**Crystals of space group Amm2: picking a crystal with the desired minimum optical phonon frequency**

The question is which of these 14 crystals of space group Amm2 has a minimum optical phonon frequency of 44.32 cm⁻¹, within 4.00 cm⁻¹. The minimum optical phonon frequency is calculated with PET-OMat-S in UPET 0.3.1, one candidate at a time. The table lists the bulk modulus for each candidate, as obtained in earlier calculations.

```
candidate     bulk modulus (GPa)
TaCo4Ni2Mo                 228.3
TaMnB2                     247.7
Zr3TiN2                    173.1
TiNbAl3NiRu4               195.3
TiWSi2Ge2                  148.2
AlB3P4                     122.6
TiTaCo12W2                 224.1
CoNi5Si2Ge                 190.0
Mg6AuSb                     41.1
LiNi2Ag3H4                  86.2
MgZnCd2O4                  104.6
Zr3HfCN3                   235.3
Co2Pd4Si3                  177.9
LaNbCoAu                   102.5
```

The choice follows a trend seen in earlier results for crystals of space group Amm2: those with a higher bulk modulus mostly have a higher minimum optical phonon frequency as well.

Starting with TiWSi2Ge2, the calculated minimum optical phonon frequency is 132.74 cm⁻¹.

The last result lies above the target. Going to a lower bulk modulus, the choice is Mg6AuSb with 41.1 GPa, giving 41.65 cm⁻¹.

That matches the target within the tolerance, so the search stops with this crystal.